**Selecting among crystals of space group Immm that contain oxygen by minimum direct gap**

The question is which of 9 crystals of space group Immm that contain oxygen has a minimum direct gap of 1.80 eV, within 0.08 eV. The minimum direct gap is calculated with PBE in SIESTA 5.4.2, for one candidate at a time. The following table collects known values. It lists the formation energy of each candidate, as found in earlier calculations.

```
candidate  formation energy (eV/atom)
SiGe2SnO8                      −1.638
ZrSiGe2O8                      −2.102
K2PdO2                         −1.119
K2MgO2                         −1.621
Si3GeO8                        −2.289
K2ZnO2                         −1.259
Hf2TiO6                        −3.259
HfSiGe2O8                      −2.135
Zr2HfO6                        −3.541
```

Earlier results for crystals of space group Immm that contain oxygen show that those with a higher formation energy mostly have a smaller minimum direct gap. This guides the choice.

First, SiGe2SnO8 is calculated. The result is 1.41 eV. This is too low. So the next candidate should have a lower formation energy. It is ZrSiGe2O8, with a formation energy of −2.102 eV/atom. It gives 1.84 eV. This crystal fits. Two runs were made in all.